# Target minimum direct gap for AlSb (zinc blende): scan of strain along [111] under uniaxial stress

At which strain along [111] under uniaxial stress does the minimum direct gap of AlSb (zinc blende) reach 1.316 eV within 0.010 eV? Determined by calculations with PBEsol in VASP. Calculations can be run at 0, +0.75, +1.5 and +2.25 % and at no other settings.

At 0 % the value is 1.449 eV.

With the value from the extreme setting too high, the search moves inward to +1.5 %, which gives 1.319 eV.

That matches 1.316 eV within tolerance, and the search stops here, after two runs.